## Progress on screening crystals that contain indium by density

The aim here is to find, among 10 crystals that contain indium, one with a density of 5.2 g/cm³ to within 0.2 g/cm³. Each candidate gets its own OFR2 calculation in VASP, one after the other. Each candidate's mean atomic mass is known in advance, and the list is below.

| candidate | structure | mean atomic mass (u) |
|---|---|---|
| GaInP2 | P3m1 | 61.6 |
| MnInCo2 | Heusler | 71.9 |
| In3BP2N2 | P-4m2 | 55.7 |
| AlGa4In3As8 | Pm | 78.1 |
| In2BiSb | P4mm | 140.1 |
| In4Bi3Sb | I4mm | 151.0 |
| TaNbIn2O8 | P2 | 52.6 |
| InBi | P4/nmm | 161.9 |
| InAgSe2 | I-42d | 95.2 |
| In7Au4Pd | P-43m | 141.5 |

Previous calculations on crystals that contain indium show a pattern: where the mean atomic mass is higher, the density is mostly higher as well. This steers our choice. The first candidate is In4Bi3Sb, and it gives 8.5 g/cm³. Too high. Going to a lower mean atomic mass, we tried AlGa4In3As8 (78.1 u) and got 5.3 g/cm³. So this is the crystal we were looking for, and the search ends after two runs.